Target: a work function of 4.45 eV, within 0.03 eV, among 11 films that contain antimony. Candidates are computed one by one using PBEsol in VASP 6.6.1. Each candidate's mean nearest-neighbour distance, from earlier calculations:

| candidate | crystal structure | film | mean nearest-neighbour distance (Å) |
|---|---|---|---|
| InNi2Sb(100) | Pmn2_1 | 7.6 Å | 2.53 |
| Li2RuSb2(010) | Cmcm | 14.0 Å | 2.73 |
| AlSb(100) | I-4m2 | 16.3 Å | 2.79 |
| GaSb(100) | I-4m2 | 21.8 Å | 2.81 |
| MgSb2(100) | P2_1/m | 9.1 Å | 2.89 |
| VGe2Sb(11-20) | R3m | 5.5 Å | 2.51 |
| NaZnSb(100) | P4/nmm | 11.0 Å | 2.82 |
| InAu2Sb(100) | Pmmn | 4.3 Å | 2.76 |
| CoRuSi2Sb2(11-20) | R3m | 4.2 Å | 2.33 |
| ZnSiSbAs(11-20) | R3m | 6.1 Å | 2.42 |
| MnSb(11-20) | NiAs type | 4.0 Å | 2.60 |

Among films that contain antimony, a larger mean nearest-neighbour distance has mostly gone with a smaller work function in earlier results. The choice follows this.

1. The search begins with MgSb2(100), at 4.38 eV.
2. Too low. Next is NaZnSb(100), with the smaller mean nearest-neighbour distance of 2.82 Å, giving 3.58 eV.
3. The result for NaZnSb(100) moved away from the target, against the rule of thumb, so the mean nearest-neighbour distance is not all that counts. The search continues. Since the value is too low, we pick ZnSiSbAs(11-20) with its smaller mean nearest-neighbour distance (2.42 Å) and obtain 5.00 eV.
4. A straight line through the last two results puts the target at a mean nearest-neighbour distance of about 2.57 Å. Closest among those left is MnSb(11-20) (2.60 Å), which gives 4.46 eV.

The result is within tolerance, so this is the crystal sought, and the search ends after four runs.